Here I look among 10 elemental crystals for one with a c-axis Drude plasma energy of 3.03 eV within 0.10 eV, calculating each candidate in turn with PBE in GPAW. Here is the Fermi velocity of each candidate as known from earlier calculations.

```
candidate	mean Fermi velocity (×10⁵ m/s)
Sr (hcp)	2.695
Tl (hcp)	10.536
Al (I4_1/amd)	13.696
Sn (I4_1/amd)	12.454
In (R-3m)	14.744
Os (hcp)	7.747
Sn (I4/mmm)	14.890
Si (I4_1/amd)	12.553
Ag (P6_3/mmc)	13.578
Ir (hcp)	5.197
```

In earlier results for elemental crystals, the c-axis Drude plasma energy is mostly higher when the Fermi velocity is higher. This tells me which candidate to try. I start with Tl, whose c-axis Drude plasma energy comes out as 8.16 eV. The value is too high, so the next candidate is Ir, with a lower Fermi velocity of 5.197 ×10⁵ m/s. It yields 10.40 eV. Contrary to the rule of thumb, Ir brings me further from the target. I note that the Fermi velocity is not all that counts and carry on. To bring the value down I need a lower Fermi velocity, so I calculate Sr (2.695 ×10⁵ m/s) and find 3.00 eV. This is the crystal I was looking for, found after three runs.